# Search over biaxial strain in the (001) plane for a target minimum direct gap in BeSe (zinc blende)

Search log for BeSe (zinc blende): which biaxial strain in the (001) plane gives a minimum direct gap of 4.307 eV, with a tolerance of 0.006 eV? Each point is a PBEsol calculation in VASP. Of all possible settings, only -2.25, -1.5, -0.75 and 0 % can be used in a run.

The search starts at 0 %, which gives 4.264 eV.

Since the opening run already used the extreme setting and fell short, the search can only move one way from here. Running −0.75 % next: 4.304 eV. That is within tolerance, so the search stops here.